### Finding the right pressure for a chosen volume per atom in Nb3P (I-42m)

We want the pressure at which Nb3P (I-42m) has a volume per atom of 15.919 Å³, to within 0.070 Å³, and we find it with PET-OMat-S calculations in UPET 0.3.1. The choice is limited to the settings that can actually be calculated, namely 0, 5, 10 and 20 GPa.

To begin with, a run at 0 GPa gives 16.675 Å³. The value so far is too high. Since pressure lowers the volume per atom, the next setting to try is 5 GPa, which gives 16.265 Å³. The last two runs, joined by a straight line, reach the target at roughly 9.2 GPa. So the next run is at 10 GPa, the nearest setting available, giving 15.902 Å³. This meets the target of 15.919 Å³ within the tolerance, so no further runs are needed. In all, the search took three runs.